Screening crystals of space group Cm that contain silicon by transverse speed of sound

Which of 11 crystals of space group Cm that contain silicon has a transverse speed of sound of 3.423 km/s, within 0.100 km/s? We calculate the transverse speed of sound for one candidate at a time with PET-OMAD-S in UPET 0.3.1.

The following table gives the volume per atom of the candidates, taken from earlier calculations.

```
candidate     volume per atom (Å³)
PdWSi                       14.286
Si4GeSn2C                   20.631
ScNbSiGeTe8                 27.241
Si3GeSn2                    24.689
Ti3Mo3Si5                   14.852
Zr3Hf3SiC2N3                13.107
Si8Ge3C                     19.719
ZrSi2Ge3                    20.047
Si5SnC6                     11.202
Si4SnC5                     11.304
NaSiGeN3                    11.412
```

Within crystals of space group Cm that contain silicon, earlier results show that the transverse speed of sound is mostly lower when the volume per atom is larger. Candidates are chosen with this in mind.

First we calculate ZrSi2Ge3: the transverse speed of sound is 2.418 km/s. The result falls short of the target. We pick a crystal with a smaller volume per atom, Ti3Mo3Si5 at 14.852 Å³, and obtain 3.383 km/s. This crystal meets the target of 3.423 km/s, and the search stops here.